The strain along the line at right angles to a shortest lattice vector under uniaxial stress is varied for BiSb3Te4Se2 (single layer). The aim is an electron affinity of 4.53 eV, with a tolerance of 0.01 eV. VASP computes each run with PBEsol. The available settings are -0.8, 0, +0.8 and +1.6 %. No others can be used.

First run: at 0 %, the value is 4.42 eV. This is too low. One run does not show which way to go. A second run at +0.8 % gives 4.47 eV.

Draw a straight line through the last two points. It meets the target near +1.76 %. At +1.6 %, the closest setting, we get 4.53 eV. This is close enough. The search is complete after three runs.